For TaNb3Bi4 (Pmm2), the task is to tune the pressure until the lattice parameter c is 12.06 Å, within 0.01 Å. Each setting is calculated with MS2 in VASP 6.6.1. The calculations can be done at 0, 1.5, 3 and 6 GPa and at no other settings.

At 1.5 GPa, the starting point, the result is 12.26 Å. Our current value was too high. Physics helps here: pressure usually shortens the lattice parameters. That fixes the side of the next setting, 3 GPa, and the run there gave 12.19 Å. A linear estimate from the two most recent runs gives about 5.8 GPa. The nearest available setting is 6 GPa, which yields 12.06 Å. That result falls inside the tolerance, and the search ends after three runs.

All runs mentioned above appear in the table below, in the same order in which they were made.

| pressure (GPa) | c (Å) |
|---|---|
| 1.5 | 12.26 |
| 3 | 12.19 |
| 6 | 12.06 |